The question here is at which share of Fe replaced by Pd the net spin moment per atom of Fe2CoNi (P-6m2) reaches 0.84 μB, within 0.05 μB, and calculations with PBE in GPAW 26.7.0 are used to answer it. At our disposal are runs at the settings 0, 33.3, 50, 83.3 and 100 % and at no others, and it is within this set that the answer has to be found.

A first calculation at 50 % yields 1.38 μB. Being too high, this calls for a change of setting, but its direction cannot be told from one run. A second run at 33.3 % gives 1.55 μB. As the result has moved away from the target, the search turns back to 100 %, on the other side, where the result is 0.83 μB. This meets the target 0.84 μB within the tolerance, which concludes the search after three runs.